## Screening crystals that contain bromine for a given band gap

This brief looks among 11 crystals that contain bromine for one with a band gap of 2.422 eV, with a tolerance of 0.100 eV. Runs use MS2 in GPAW 26.7.0, one candidate at a time. The crystal structures were relaxed beforehand with PBE+D3(BJ).

The table shows the mean atomic mass, which is known for all candidates.

| candidate | mean atomic mass (u) |
|---|---|
| CdBr2 (P6_3mc) | 90.74 |
| WAsBr (P-6m2) | 112.89 |
| TiPbBr6 (R3) | 91.81 |
| BiSbBr6 (C2) | 101.27 |
| SbBr3 (R-3) | 90.37 |
| NbBi2SbBr2 (P-6m2) | 132.07 |
| GaSBr (Pmmn) | 60.56 |
| WAsBr (P-3m1) | 112.89 |
| WAsBr (P6_3mc) | 112.89 |
| NbAlAs2Br2 (Pm) | 71.59 |
| NbBiBr8 (C2/m) | 94.11 |

I rely on a trend from earlier results for crystals that contain bromine: those whose mean atomic mass is higher mostly have a band gap that is smaller.

The search begins with CdBr2, with a band gap of 3.366 eV.

Too high. I pick BiSbBr6, with a higher mean atomic mass of 101.27 u, and get 2.456 eV.

The result is close enough to 2.422 eV. I take this crystal as the answer.